Exercise: tuning the volume per atom of BC2N (P222_1) through the strain along [001] under uniaxial stress

Our target is a volume per atom of 5.794 Å³ for BC2N (P222_1), with a tolerance of 0.006 Å³. The quantity to vary is the strain along [001] under uniaxial stress. Calculations are done with PBEsol in VASP. The allowed settings are -1, 0, +1 and +2 %, and no others.

We begin at 0 %. The result is 5.834 Å³.

Physics helps here: stretching a crystal usually gives it more volume. The current value is too high. So we move to -1 %. Its result is 5.792 Å³.

This lies within the tolerance, so we are done.

If we interpolate between the runs, the exact value 5.794 Å³ lies at roughly -0.95 %.